## Finding the biaxial strain in the (001) plane that gives Si3GeO8 (Cmmm) the wanted minimum direct gap

The aim was to find the biaxial strain in the (001) plane at which Si3GeO8 (Cmmm) has a minimum direct gap of 3.69 eV, to within 0.01 eV, using PBEsol calculations in Quantum ESPRESSO 7.5. The available runs are restricted to 0, +0.8, +1.6 and +2.4 %, and intermediate settings were not computed.

A first calculation at 0 % yields 3.87 eV. With the first run at an extreme setting giving too high a value, there was only one way to go, and +1.6 % was run next, giving 3.69 eV. This is within the tolerance, which ends the search after two runs.